This entry tracks a search over biaxial strain in the (001) plane for Na2SO4 (Fddd). The target is a density of 2.656 g/cm³ within 0.009 g/cm³, and each run uses MACE-MPA-0+D3(BJ) in MACE. Available settings for the runs: -1.5, 0, +1.5 and +3 %, and no others.

The search starts at -1.5 %, which gives 2.715 g/cm³.

Because stretching a crystal usually lowers its density, a value that is too high means stepping toward +1.5 %. Result: 2.589 g/cm³.

Fitting a straight line to the last pair of runs points to about -0.1 %. At 0 %, the nearest setting on offer, the result is 2.651 g/cm³.

This meets the tolerance. Search finished.